### Selecting among crystals of space group Imm2 by formation energy

There are 9 crystals of space group Imm2 to choose from. The aim is a formation energy of -2.01 eV/atom, within 0.07 eV/atom. Candidates are calculated one after the other with SevenNet-l3i5 in SevenNet. The table below gives the volume per atom for each candidate. These values come from earlier calculations.

| candidate | volume per atom (Å³) |
|---|---|
| Mg2Zn3O5 | 12.34 |
| Ca6SiGeO2 | 21.26 |
| In5Ni6Pd | 17.05 |
| Cd7Te2Se2S3 | 29.85 |
| Si2Ge2PbC | 20.52 |
| Si2GeSnO8 | 9.54 |
| Hf2TiCN2 | 11.35 |
| Hg3TeSe2 | 32.86 |
| Zr2NbCN2 | 12.12 |

We use a rule from earlier results for crystals of space group Imm2. In these crystals, the formation energy mostly rises with the volume per atom. So a larger volume per atom points to a higher formation energy.

The first candidate is Hf2TiCN2. Its formation energy comes out at -1.53 eV/atom. The result is too high. The search moves to a smaller volume per atom. The next candidate is Si2GeSnO8, at 9.54 Å³. It yields -2.01 eV/atom. This value is close enough to -2.01 eV/atom. The search is complete after two runs.